In this protocol the change in volume per atom of 12 lead-doped crystals is calculated one crystal after the other with PBEsol in the unnamed code until one of them reaches 1.62 % within 0.10 %. The starting point is the distance to the site's neighbours of the candidates, taken from earlier calculations and given in the following table.

| candidate | crystal structure | defect | mean distance to neighbours (Å) |
|---|---|---|---|
| Ti | P6/mmm | Pb-doped, cell of 36 atoms | 2.99 |
| Ag2SiTe3 | Cmc2_1 | Pb-doped, cell of 36 atoms | 3.16 |
| MnCo2Sn | Heusler | Pb-doped, cell of 32 atoms | 2.60 |
| ScN | zinc blende | Pb-doped, cell of 32 atoms | 2.34 |
| GeNi2O4 | spinel | Pb-doped, cell of 28 atoms | 2.12 |
| In3Pd2 | P-3m1 | Pb-doped, cell of 30 atoms | 2.79 |
| Al4GaAs5 | Cm | Pb-doped, cell of 50 atoms | 2.74 |
| Ti2AlN | P6_3/mmc | Pb-doped, cell of 32 atoms | 2.67 |
| ScAlInN3 | P-3m1 | Pb-doped, cell of 48 atoms | 2.34 |
| Na3Sn | I4/mmm | Pb-doped, cell of 32 atoms | 3.41 |
| In3Sb2P | P3m1 | Pb-doped, cell of 24 atoms | 2.91 |
| Sc6In2O | Fm-3m | Pb-doped, cell of 36 atoms | 3.16 |

For lead-doped crystals, earlier results indicate that a larger distance to the site's neighbours mostly comes with a smaller change in volume per atom, so the next candidate is picked accordingly. The calculation for Pb-doped Sc6In2O, the first candidate, yields 0.24 %. To raise the value toward the target, a crystal with a smaller distance to the site's neighbours is chosen next: Pb-doped Al4GaAs5, at 2.74 Å, which gives 1.71 %. Since the value falls inside the tolerance, the search ends here with this crystal as the one sought.